The aim is to locate the pressure for which the mean nearest-neighbour distance of TiMnO3 (R3c) comes to 1.9588 Å within 0.0010 Å, using rigid-ion Morse in LAMMPS 22 Jul 2025. The calculations can only be done at 0, 2.5, 5, 7.5 and 10 GPa, not at values in between.

The search begins at 0 GPa, which gives 1.9740 Å. Because pressure usually brings the atoms closer together, a result that is too high points toward 5 GPa. Running that setting gives 1.9586 Å. That is within the tolerance of the target, so the search stops here.